# Finding the biaxial strain in the (001) plane that gives Co5Ni (P2/m) a chosen strain normal to the plane

This search uses CHGNet 0.3.0 in the chgnet package to find the biaxial strain in the (001) plane at which Co5Ni (P2/m) reaches a strain normal to the plane of -0.80 % within 0.09 %. The available settings are -1.5, -0.75, +0.75 and +1.5 %. Any answer therefore has to be one of these values.

A first run at -1.5 % returns 0.96 %.

The result so far is too high. Since a crystal that is stretched in a plane usually gets thinner across it, the next setting should lie on the side that corrects this, so we ran -0.75 %, which gave 0.48 %.

A linear estimate from the last two runs puts the target at roughly +1.25 %. The nearest setting available is +1.5 %, and the run there yields -0.79 %.

That is close enough to the target of -0.80 %, and no further runs were needed. In total the search took three runs.